The aim is to find the pressure at which the lattice parameter a of YPtSb (half-Heusler) equals 6.4875 Å to within 0.0020 Å. I use PBEsol calculations carried out with Quantum ESPRESSO 7.5. For this question I was limited to 0, 0.5, 1, 1.5 and 2 GPa.

A first calculation at 0 GPa results in 6.5248 Å. At this point my result was too high. It is known that pressure usually shortens the lattice parameters, so the next setting I chose was 1 GPa, and it yielded 6.5057 Å. Drawing a straight line through the two most recent results, I place the target at about 1.95 GPa. The calculation at 2 GPa, the closest setting available, yields 6.4873 Å. This is close enough to 6.4875 Å to meet the tolerance, and I stopped there.